Tuning the volume per atom of HgTe (zinc blende) by share of Hg replaced by Mg

Search over share of Hg replaced by Mg for HgTe (zinc blende). Goal: volume per atom = 33.33 Å³ within 0.09 Å³. Runs: r2SCAN+D4, VASP 6.6.1. Runs are available only at 0, 25, 50, 75 and 100 %.

Run 1, at 75 %: 33.75 Å³. Value too high. Probe at 25 % to find the direction: 34.62 Å³.

From a linear fit to the last two runs, target near 99 %. Closest setting 100 % gives 33.34 Å³. This is within the tolerance around the target of 33.33 Å³, so the search ends here after three runs.